Using MS2 in VASP 6.6.1, we calculated the minimum direct gap for one candidate at a time in order to find which of 11 crystals of four elements reaches 1.385 eV within 0.200 eV. Structural relaxation had been performed separately, using PBE, before the properties were calculated. The mean atomic mass, which is already known for every candidate, is listed below.

<table>
<tr><th>candidate</th><th>structure</th><th>mean atomic mass (u)</th></tr>
<tr><td>BaTiAl2O6</td><td>R32</td><td>33.52</td></tr>
<tr><td>La2YScO6</td><td>Pm</td><td>50.77</td></tr>
<tr><td>Sr2ZrTiO6</td><td>Pmm2</td><td>41.03</td></tr>
<tr><td>CsNaGeAs2</td><td>Ima2</td><td>75.67</td></tr>
<tr><td>La2LuAlO6</td><td>P4/mmm</td><td>57.58</td></tr>
<tr><td>LuYSi2O7</td><td>C2</td><td>39.28</td></tr>
<tr><td>BaCaTi2O6</td><td>P4mm</td><td>36.91</td></tr>
<tr><td>Cs2CaSnBr6</td><td>P4/mmm</td><td>90.40</td></tr>
<tr><td>ZrTiSn2O6</td><td>P4mm</td><td>47.25</td></tr>
<tr><td>MgZn5Cd2Te8</td><td>P3m1</td><td>99.80</td></tr>
<tr><td>YAlSi2O7</td><td>C2</td><td>25.82</td></tr>
</table>

Among crystals of four elements, earlier results show that a higher mean atomic mass generally goes with a smaller minimum direct gap. This trend guided the choice of candidates.

The first candidate, MgZn5Cd2Te8, gave a minimum direct gap of 1.156 eV. To raise the value, a candidate with a lower mean atomic mass was selected. Cs2CaSnBr6, with 90.40 u, gave 1.418 eV. This crystal thus satisfies the target of 1.385 eV and concludes the search.